# Selecting one of the crystals that contain molybdenum by its Debye temperature

In this exercise, the Debye temperature of 12 crystals that contain molybdenum is calculated candidate by candidate with MACE-MPA-0 in MACE, until one is found at 428.1 K within 10.0 K.

Earlier work has established the mean nearest-neighbour distance of all candidates. The values are as follows.

| candidate | mean nearest-neighbour distance (Å) |
|---|---|
| NbMo3C2N2 (P3m1) | 2.182 |
| TaNbMo2 (Cmm2) | 2.724 |
| Ta5Mo3 (P4/mmm) | 2.782 |
| CoMoP2 (P-3m1) | 2.291 |
| TaNbMo2P4 (Amm2) | 2.460 |
| NbMoSiC (P3m1) | 2.308 |
| TiMoN2 (P4/mmm) | 2.136 |
| TaRhWMo (F-43m) | 2.745 |
| CuPtMo6 (Pm-3) | 2.534 |
| Mo3Si4Ge2 (C2) | 2.573 |
| TiCo8Mo3 (P-4m2) | 2.453 |
| Mg2WMoH4O10 (P1) | 1.557 |

Among crystals that contain molybdenum, a larger mean nearest-neighbour distance has mostly gone together with a lower Debye temperature in earlier results. We use this tendency to choose among the candidates.

The first candidate is TaNbMo2. Its Debye temperature comes out as 346.9 K.

The value lies below the target, which points to a crystal with a smaller mean nearest-neighbour distance. For CuPtMo6, with 2.534 Å, the result is 363.9 K.

This is too low, so a crystal with a smaller mean nearest-neighbour distance is taken next: NbMoSiC, with a mean nearest-neighbour distance of 2.308 Å. It gives 429.9 K.

This crystal is therefore the one sought, and the search ends here.